Tuning the band gap of AlIn3P4 (P-43m) by strain along [111] under uniaxial stress

The question here is the strain along [111] under uniaxial stress at which the band gap of AlIn3P4 (P-43m) comes to 1.60 eV, within 0.01 eV. It is answered by calculations with r2SCAN in the unnamed code. Calculations can be done at -3, -2, -1 and 0 % and at no other setting.

At 0 %, the first run gives 1.69 eV. A value that is too high at the outermost setting leaves a single direction open. The search therefore continues with -1 % and obtains 1.67 eV. Since the last step fell short, the next run goes further, to -2 %, and gives 1.64 eV. The last two runs, joined by a straight line, point to about -3.3 %. At -3 %, the nearest setting available, the result is 1.60 eV. This is within the tolerance, and the search ends.

Every run described above is included in the table below, which keeps the order in which the runs were made.

```
strain (%)  band gap (eV)
0                    1.69
-1                   1.67
-2                   1.64
-3                   1.60
```